The goal here is to find, among 9 crystals that contain oxygen, a crystal with a mean nearest-neighbour distance of 1.877 Å, within 0.020 Å. Each candidate is calculated separately with PET-OMAD-S in UPET 0.3.1.

The following table shows the known mean atomic mass of each candidate.

```
candidate,structure,mean atomic mass (u)
WGeO4,Pnna,53.4
LaYTa2O8,P2,59.8
CuScO2,P6_3/mmc,35.1
Ba2ZrHfO6,R-3m,64.0
V2O5,Pbam,26.0
LaSn2BiO6,R-3,68.1
V2ZnO6,C2,29.3
LiNbO3,P4mm,29.6
ZrSn2Pb3O9,Pmm2,72.9
```

In earlier results for crystals that contain oxygen, the mean atomic mass and the mean nearest-neighbour distance mostly rise together, so a higher mean atomic mass points to a larger mean nearest-neighbour distance. This guides the choice.

First, we calculate ZrSn2Pb3O9. The result is 2.132 Å. Too high. The next choice is WGeO4, with a lower mean atomic mass of 53.4 u, and it yields 1.871 Å. This crystal is the one we were looking for, so the search ends after two runs.